**Which biaxial strain in the (001) plane brings the volume per atom of HfTiBr5Cl3 (P1) to a set value?**

The task is to find the biaxial strain in the (001) plane at which HfTiBr5Cl3 (P1) has a volume per atom of 29.66 Å³, within 0.10 Å³. Calculations with PBE+D3(BJ) in VASP 6.6.1 provide the answer. You can run the calculation only at -3, -1.5, 0, +1.5 and +3 %.

The first run, at 0 %, gives 29.15 Å³. The current value is too low. From physics we know that stretching a crystal usually gives it more volume, so +3 % is the sensible next choice. It yields 30.30 Å³. A linear estimate from the last two runs points to about +1.3 %. You take the closest setting, +1.5 %, and get 29.71 Å³. That meets the target within the tolerance. The search ends here, after three runs.